Finding a crystal with a chosen band gap among crystals of four elements

Here 10 crystals of four elements are checked one at a time for a band gap of 2.618 eV, to within 0.100 eV, using r2SCAN+rVV10 in the unnamed plane-wave code. The crystal structures were relaxed beforehand with PBEsol.

The mean atomic mass of every candidate is already known and listed below.

| candidate | structure | mean atomic mass (u) |
|---|---|---|
| SiGe2SnO8 | P-1 | 35 |
| Zr2TiSn3O9 | Amm2 | 49 |
| GaIn3AsN3 | P3m1 | 66 |
| SiGeN2O | P2_1 | 29 |
| Ni5AgAu7Sn3 | Amm2 | 134 |
| MgCdTeS | Pmm2 | 74 |
| Ge2PbTe2Se | P1 | 114 |
| MgTi2Se2S2 | C2/m | 49 |
| NiCu8Ag6Pt | Pm | 88 |
| NaMoSO | R3m | 42 |

In earlier results for crystals of four elements, the band gap was mostly smaller where the mean atomic mass was higher. This helps decide which candidate to try.

First up is GaIn3AsN3, with a band gap of 0.000 eV. Since the result is too low, we turn to SiGeN2O, which has a lower mean atomic mass (29 u). It gives 4.313 eV. Drawing a straight line through the last two results, the target should lie near a mean atomic mass of 44 u. The closest remaining candidate is NaMoSO (42 u), which gave 0.000 eV. The linear estimate is a mean atomic mass of about 34 u. SiGe2SnO8, whose mean atomic mass is 35 u, comes nearest and gives 2.550 eV. This is the one. No further candidates are needed.